Calculations with PET-OMat-S+D3(BJ) in UPET were performed for one candidate at a time, to identify which of 13 crystals of space group R3m has a density of 5.24 g/cm³ within 0.10 g/cm³.

The mean atomic mass of each candidate, known beforehand, is listed below.

```
candidate   mean atomic mass (u)
WTeSe                        130
ScAlN2                        25
Mg2AsI                        63
Ga3P3H2                       38
NiICl                         74
Ga5As2P3                      59
In4AsP2N                      76
In5BiSb4                     127
LiYNCl                        36
TaMo2SbO11                    45
Mg2AsBr                       51
Mg2AsCl                       40
Al2GaInP4                     45
```

Among crystals of space group R3m, a higher mean atomic mass has mostly gone with a higher density in earlier results, and the selection was made accordingly.

1. The calculation for In4AsP2N, taken first, yields 5.35 g/cm³.
2. The result is too high. The next candidate, NiICl, has a lower mean atomic mass (74 u) and gives 5.28 g/cm³.

With this result within the tolerance, the search is complete. It required two runs.